The biaxial strain in the (0001) plane required for a prescribed mean nearest-neighbour distance in NbS (NiAs type)

The aim is to find the biaxial strain in the (0001) plane at which the mean nearest-neighbour distance of NbS (NiAs type) equals 2.521 Å to within 0.001 Å. I use PBEsol calculations carried out with SIESTA. I could only run calculations at 0, +1, +2 and +3 %, so the answer is restricted to these settings.

I start at 0 % and obtain 2.504 Å. At this point my result was too low. It is known that stretching a crystal usually moves its atoms apart, so the next setting I chose was +1 %, and it yielded 2.509 Å. Drawing a straight line through the two most recent results, I place the target at about +3.4 %. The calculation at +3 %, the closest setting available, yields 2.522 Å. The result agrees with 2.521 Å within the tolerance, which concluded the search. In total I made three runs.